Among 8 sodium-doped crystals, one with a change in volume per atom of 0.43 % within 0.10 % is sought. r2SCAN calculations in the unnamed plane-wave code treat one candidate at a time.

For each candidate, the distance to the site's neighbours is known from earlier calculations:

```
candidate	crystal structure	defect	mean distance to neighbours (Å)
Li7TaO6	R3	Na-doped, cell of 28 atoms	2.1886
SnPb2TeSe2	Immm	Na-doped, cell of 30 atoms	3.1106
Cu2ZnSnSe4	I-4	Na-doped, cell of 32 atoms	2.7250
TaNO	C2/m	Na-doped, cell of 48 atoms	2.5244
Mg2PN3	Cmc2_1	Na-doped, cell of 48 atoms	2.2747
Cu2ZnSnS4	I-4	Na-doped, cell of 32 atoms	2.5723
MgAl2O4	Cmcm	Na-doped, cell of 42 atoms	2.2318
CdS	zinc blende	Na-doped, cell of 32 atoms	2.6625
```

Among sodium-doped crystals, a larger distance to the site's neighbours has mostly gone with a smaller change in volume per atom in earlier results. The choice of the next candidate relies on this, within sodium-doped crystals only. The first candidate is Na-doped Cu2ZnSnSe4, with a change in volume per atom of 0.29 %. The result falls short of the target. Next is Na-doped CdS, whose distance to the site's neighbours is smaller at 2.6625 Å, and it gives 0.49 %. This crystal is the one sought, and the search ends after two runs.